The task is to pick out, among 11 crystals of space group P-3m1, one with a density of 8.09 g/cm³, within 0.20 g/cm³. Each candidate is calculated in turn with PBE in the unnamed code. What is known beforehand is the mean atomic mass of each crystal, listed in the table below.

```
candidate,mean atomic mass (u)
V2MoSe6,75
Ga3Sb,83
Si3Cl2,31
Ge3Sn2,91
PdPtSe4,103
Ga2SnSe4,82
Tl3I2,173
SnH,60
GaIn2P3,65
Zn5O2,51
Hg2Te3,157
```

Among crystals of space group P-3m1, the mean atomic mass and the density tend to rise together in earlier results, so a higher mean atomic mass points to a higher density. This helps decide where to look.

The first candidate is V2MoSe6, and its density comes out at 5.46 g/cm³. The value lies below the target. A higher mean atomic mass is needed, and Hg2Te3, with 157 u, gives 8.78 g/cm³. That is too high, so the next candidate should have a lower mean atomic mass: PdPtSe4, with 103 u. It gives 8.04 g/cm³. That falls inside the tolerance, so this is the crystal the search set out to find.